Locating a crystal of required band gap among crystals that contain antimony

Problem: from 10 crystals that contain antimony, find a crystal with a band gap of 1.45 eV (tolerance 0.06 eV). The band gap is computed with PBE in CP2K for one candidate at a time. The crystal structures were relaxed beforehand with LDA.

Known mean atomic masses of the candidates:

```
candidate    structure  mean atomic mass (u)
WSb2O6            Aea2                    58
Al3Ga4InSb8        R3m                    91
Zr4Sb5P3            Pm                    89
In4SbAs2P           Pm                    95
IrSbS           Pmn2_1                   115
LaSbO4          Cmc2_1                    54
NbSbTe4           Cmmm                   121
NiSnSb2            R3m                   105
TaSbO5              Pm                    55
Ag2Au2PdSb       P-4m2                   140
```

For crystals that contain antimony, earlier results suggest that a higher mean atomic mass usually comes with a smaller band gap, so the choice follows that trend.

The calculation for IrSbS, the first candidate, gives a band gap of 0.62 eV. The result is below the target. The next candidate should have a lower mean atomic mass, and Zr4Sb5P3 (mean atomic mass 89 u) gives 0.00 eV. With Zr4Sb5P3, the value went in the wrong direction. The mean atomic mass evidently does not decide the result on its own, and the search goes on. A candidate with a lower mean atomic mass should bring the value up. The next one is TaSbO5, whose mean atomic mass is 55 u, and it gives 1.48 eV. With a result this close to 1.45 eV, this crystal is the one looked for, and the search is complete.